Among 10 films with (11-20) faces that contain phosphorus, find one with an ionisation energy of 5.731 eV (tolerance 0.020 eV). Calculations: PBE in Quantum ESPRESSO, one candidate per run.

Previous calculations provide the band gap for each candidate, listed below.

| candidate | crystal structure | film | band gap (eV) |
|---|---|---|---|
| AlInSbP(11-20) | P3m1 | 4.3 Å | 1.5 |
| InBP2(11-20) | P3m1 | 7.3 Å | 0.6 |
| In5AsP4(11-20) | R3m | 4.2 Å | 1.8 |
| Hg2PBr(11-20) | R3m | 8.7 Å | 1.4 |
| In2AsP(11-20) | R3m | 6.4 Å | 0.6 |
| Al2Ga2AsP3(11-20) | R3m | 3.9 Å | 2.0 |
| Ga3AsPN(11-20) | P3m1 | 5.6 Å | 0.8 |
| Ga2In2AsP3(11-20) | R3m | 4.1 Å | 1.8 |
| Ga4As3P(11-20) | R3m | 6.0 Å | 0.4 |
| GaInAsP(11-20) | R3m | 10.3 Å | 0.9 |

For films with (11-20) faces that contain phosphorus, previous calculations show band gap and ionisation energy mostly rising together: a larger band gap, a higher ionisation energy. The choice follows from that. The first candidate is InBP2(11-20), with an ionisation energy of 4.841 eV. As the value fell short of the target, In5AsP4(11-20), whose band gap is larger at 1.8 eV, was calculated next and gave 5.338 eV. Fell short. Next, Al2Ga2AsP3(11-20), whose band gap is larger at 2.0 eV, gives 5.718 eV. That is the one, so no further candidates need to be checked.